At which biaxial strain in the (0001) plane does the mean nearest-neighbour distance of Ti2BrN (P-6m2) reach 2.335 Å, within 0.002 Å? Calculations with PBE in Quantum ESPRESSO 7.5 answer this question. Only the following settings are available for the runs: -2, -1, 0, +1 and +2 %.

A first run at 0 % results in 2.326 Å. Because stretching a crystal usually moves its atoms apart, a value that is too low calls for a move toward +1 %. The run there gives 2.336 Å. The target of 2.335 Å is met within the tolerance, and no further runs are needed.